The task is to find the strain along [100] under uniaxial stress at which TiTa (Cmmm) has a density of 11.121 g/cm³, within 0.006 g/cm³. Each trial is a PBEsol calculation in VASP. The settings at which a run can be made are -1.5, 0, +1.5 and +3 %, and none besides.

We begin at +3 % and obtain 11.110 g/cm³. As the current value is too low and stretching a crystal usually lowers its density, the search moves to +1.5 %. This gives 11.139 g/cm³. The target of 11.121 g/cm³ lies between the results for +1.5 % and +3 %, which are neighbouring settings, but neither result is within the tolerance. The closer of the two is +3 %, with 11.110 g/cm³. A straight line between the two results reaches the target at about +2.4 %.